I want to know at which strain along [010] under uniaxial stress the volume per atom of Hf2WMoN4 (C2/m) comes to 11.026 Å³, within 0.010 Å³. To find out, I run PET-OMat-S calculations in UPET 0.3.1. I can only run the calculation at the following settings: -1.2, 0, +1.2 and +2.4 %.

I begin at 0 %, which gives 11.000 Å³. My result is too low at this point. Since stretching a crystal usually gives it more volume, the next setting should be +1.2 %. It gives 11.072 Å³. The search ends without a match. 0 % and +1.2 % are neighbouring settings whose results bracket 11.026 Å³, yet both miss the tolerance. I report 0 % as the closest, at 11.000 Å³, and a linear interpolation puts the target near +0.4 %.